Which of 11 crystals of space group P6_222 has a maximum zone-centre phonon frequency without LO shift of 472 cm⁻¹, within 10 cm⁻¹? The maximum zone-centre phonon frequency without LO shift is calculated with PET-OMAD-S in UPET 0.3.1, one candidate at a time.

From earlier calculations, the candidates have the following volumes per atom:

```
candidate,volume per atom (Å³)
ZnTe,25.2
MoSi2,13.2
WSi2,13.3
VSi2,12.4
CdTe,30.4
SrPt2Si,19.8
ZnS,17.3
CrSi2,11.6
MoPb2,21.7
ZnSe,20.2
TaSi2,14.3
```

The choice draws on earlier results for crystals of space group P6_222: there, a larger volume per atom usually comes with a lower maximum zone-centre phonon frequency without LO shift.

For MoPb2, the first candidate, the maximum zone-centre phonon frequency without LO shift comes out as 158 cm⁻¹. Since the result lies below the target, CrSi2 comes next, with a smaller volume per atom of 11.6 Å³. Its value is 467 cm⁻¹. This crystal is the one sought, and the search ends.